Task: among 13 crystals of space group Cmm2, find one with an effective hole mass of 0.803 mₑ ± 0.090 mₑ. Candidates are calculated one by one with PBE in VASP.

Earlier calculations give the band gap of all candidates. They are collected in the following table.

```
candidate,band gap (eV)
Hf2GeSnO8,2.3
ZrHfTi2O8,2.3
Si2GeSnO8,2.1
ZrHf2SiO8,2.6
NbAu3Se2S2,0.4
Al2Ga2SbAs3,0.4
ZrHf4Pb5O15,2.3
ZnCd3Te2Se2,0.5
ZrHfSn2O8,2.4
MgZn2CdSe2S2,1.4
ZrTi2Pb3O9,2.2
Zr2SiGeO8,2.5
Sc2Al3In3N8,1.6
```

Earlier results for crystals of space group Cmm2 show that those with a larger band gap mostly have a larger effective hole mass. This trend, which holds for crystals of space group Cmm2, was used to guide the choice.

The first candidate is Zr2SiGeO8. Its effective hole mass comes out as 2.169 mₑ. The value exceeds the target. A smaller band gap is chosen, that of Sc2Al3In3N8 (1.6 eV), giving 0.820 mₑ. Sc2Al3In3N8 meets the target with 0.820 mₑ, after two runs.